The question here is at which pressure the lattice parameter c of TaCrC2 (P-6m2) reaches 4.205 Å, within 0.004 Å. We answer it with PBE calculations in GPAW. Runs can only be done at the following settings: 0, 5, 10 and 20 GPa.

The first result, at 0 GPa, is 4.227 Å.

Running 10 GPa next gives 4.185 Å. The choice of side comes from the fact that pressure usually shortens the lattice parameters, and the value before it was too high.

The last two runs, joined by a straight line, point to about 5.2 GPa. So we take 5 GPa, the closest available setting, which gives 4.205 Å.

With that, the result is inside the tolerance and no further runs are needed.

Below is the complete run log for this search, in the order the runs were made.

| pressure (GPa) | c (Å) |
|---|---|
| 0 | 4.227 |
| 10 | 4.185 |
| 5 | 4.205 |